### The formation energy of crystals that contain zirconium and the search for a prescribed value

A formation energy of -3.18 eV/atom, within 0.07 eV/atom, is to be found among 9 crystals that contain zirconium. Calculations with SevenNet-l3i5 in SevenNet are carried out for one candidate at a time. The candidates are listed below together with their mean atomic mass, which is already known.

| candidate | mean atomic mass (u) |
|---|---|
| ZrCo6Ge6 (P6/mmm) | 68 |
| Sr3ZrTi2O9 (P4/mmm) | 40 |
| Sr3Zr2Nb2O12 (R-3m) | 43 |
| NaScZr2O6 (I-42m) | 35 |
| ZrTi2VN4 (C2/m) | 37 |
| ZrGe3Sn2O9 (P-3m1) | 46 |
| Ca2ZrTiO6 (P4/mcc) | 32 |
| Li4ZrTiO6 (C2) | 22 |
| ZrTiPb2O6 (Fm-3m) | 65 |

Among crystals that contain zirconium, earlier results indicate that the formation energy is mostly higher where the mean atomic mass is higher. The candidates are selected with this in mind. For the first candidate, NaScZr2O6, the calculation gives -2.97 eV/atom. To lower the result, a crystal with a lower mean atomic mass is required, and Ca2ZrTiO6, with 32 u, is selected. It gives -3.13 eV/atom. This crystal meets the target of -3.18 eV/atom within the tolerance and is thus the one that was sought. The search required two runs.